The task is to find the pressure giving Zr2HfNb2N5 (R3m) a lattice parameter a of 3.1353 Å, to within 0.0030 Å. Runs are done with PBE in the unnamed plane-wave code. The available settings are limited to 0, 4, 8, 12 and 16 GPa.

At 12 GPa, the first run gives 3.1503 Å. So far the result is too high, and pressure usually shortens the lattice parameters. The search therefore moves to 16 GPa, giving 3.1374 Å. This is within tolerance of the target, so the search ends.